# A wanted electron affinity for GaSe (P6_3/mmc), reached by changing the number of layers

Search over number of layers for GaSe (P6_3/mmc). Target electron affinity: 4.013 eV within 0.010 eV. Each run is a PBE+D3(BJ) calculation in the unnamed plane-wave code. Calculations can be done for 1, 2, 3 and 4 layers and for no other settings.

Starting point: 4 layers. Result: 4.049 eV. An extreme setting was used for the first run. The value it gave was too high. The search can only move one way from there. 2 layers came next. It gave 3.943 eV. 2 layers and 4 layers bracket the target. So 3 layers is tried next. Result: 4.011 eV. This is close enough. The search is complete after three runs.